Finding the biaxial strain in the (001) plane that gives Ba2YCu3O7 (Pmmm) a chosen density

The task is to find the biaxial strain in the (001) plane at which Ba2YCu3O7 (Pmmm) has a density of 6.48 g/cm³, within 0.01 g/cm³, using r2SCAN in the unnamed code. The choice is limited to -1, -0.5, 0, +0.5 and +1 %, since runs are possible only there.

The first result, at +1 %, is 6.37 g/cm³.

The value so far is too low. Since stretching a crystal usually lowers its density, the next setting is +0.5 %, which gives 6.40 g/cm³.

A linear estimate from the last two runs puts the target near −0.83 %. The closest available setting is −1 %, which gives 6.51 g/cm³.

A straight line through the last two runs reaches the target at about −0.59 %. The nearest available setting, −0.5 %, gives 6.48 g/cm³.

The search therefore ends, since the result is within the tolerance.